The question here is which biaxial strain in the (001) plane gives ZnS (zinc blende) a volume per atom of 18.54 Å³, to within 0.03 Å³. Calculations with LDA, run in Quantum ESPRESSO 7.5, are used to answer it. The possible settings for a run are limited to -1.5, 0, +1.5 and +3 %, so the answer has to be found among these values.

The first run, at +1.5 %, gives 18.75 Å³. The present result is too high, and stretching a crystal usually gives it more volume. This points to 0 % as the next setting. There the value comes out at 18.54 Å³. The deviation from the target is now within the tolerance. The search therefore ends after two runs.